**Finding a crystal with a chosen Debye temperature among crystals of two elements**

Goal: a Debye temperature of 478 K, within 10 K, among 12 crystals of two elements. Method: RPBE in SIESTA, applied to one candidate after another. The volume per atom of every candidate is known from earlier calculations. Here they are.

```
candidate           volume per atom (Å³)
WO3 (ReO3 type)                     14.2
CoAg (WC type)                      15.3
CoAu (P4/mmm)                       15.2
WC (zinc blende)                    13.2
GaAs (rock salt)                    20.6
NiSi2 (fluorite)                    13.8
AlIr (CsCl type)                    13.9
ZnTe (wurtzite)                     30.6
HgTe (zinc blende)                  36.7
FeCo (CsCl type)                    11.9
WS3 (ReO3 type)                     26.3
ZrC (zinc blende)                   16.8
```

We know something from earlier results. In crystals of two elements, the Debye temperature is mostly lower when the volume per atom is larger. The search uses this. The search begins with WC, which gives 219 K. Too low. The next choice is FeCo, whose volume per atom is smaller, at 11.9 Å³. Its result is 478 K. This is the crystal we wanted. No further candidates are needed.